We ask at which biaxial strain in the plane normal to [001] the shortest interatomic distance of CdSe (zinc blende) reaches 2.607 Å, within 0.001 Å, and answer with LDA calculations in the unnamed code. Runs are available at -2, -1, 0, +1 and +2 % and at no other setting.

A first calculation at 0 % gives 2.601 Å. The value so far is too low. Since stretching a crystal usually moves its atoms apart, the search moves to +2 %, which gives 2.611 Å. The linear estimate from the last two runs points to about +1.2 %, so we run at +1 %, the closest available setting. It yields 2.606 Å. This is within the tolerance, so the search ends.